At which share of Ti replaced by Zr does the mean nearest-neighbour distance of Hf4Ti3IrSi8 (Pm) reach 2.5136 Å, within 0.0020 Å? Calculations with PBEsol in the unnamed code answer this question. Calculations can only be run at 0, 33.3, 66.7 and 100 %.

With the first setting, 33.3 %, the value is 2.5242 Å. Since the value is too high and the direction is not yet known, a second run follows at 66.7 %, giving 2.5404 Å. The last two runs, joined by a straight line, point to about 11 %. Taking the nearest setting, 0 %, gives 2.5139 Å. This lies within the tolerance, and the search ends here.